We want the strain along [010] under uniaxial stress that brings the mean nearest-neighbour distance of TiSi2GeN4O2 (P1) to 1.7318 Å, allowing 0.0005 Å either way. Calculations with MACE-MPA-0 in MACE settle this. We can only run the calculation at -2.4, -1.2, 0, +1.2 and +2.4 %.

At +1.2 %, the first run gives 1.7288 Å. With the value too low at this point, the physics helps: stretching a crystal usually moves its atoms apart. Following that, the next setting is +2.4 %, which gave 1.7315 Å. That is within the tolerance, so the search stops here.